This entry determines, by calculations with r2SCAN+D3(BJ) in VASP, the pressure that brings the mean nearest-neighbour distance of NbMoSeS3 (P3m1) to 2.4497 Å within 0.0010 Å. Runs can be performed only at 0, 1.5, 3 and 6 GPa.

At 6 GPa, the starting point, the result is 2.4329 Å.

It is known that pressure usually brings the atoms closer together. With the current value too low, the appropriate next setting is therefore 3 GPa, giving 2.4436 Å.

A linear estimate from the last two results places the target near 1.3 GPa. The closest setting that can be used is 1.5 GPa, which yields 2.4495 Å.

With 2.4495 Å at 1.5 GPa, the result is within tolerance, and the search ends after three runs.

All runs are summarised in the table below, in chronological order.

```
pressure (GPa)  mean nearest-neighbour distance (Å)
6                                            2.4329
3                                            2.4436
1.5                                          2.4495
```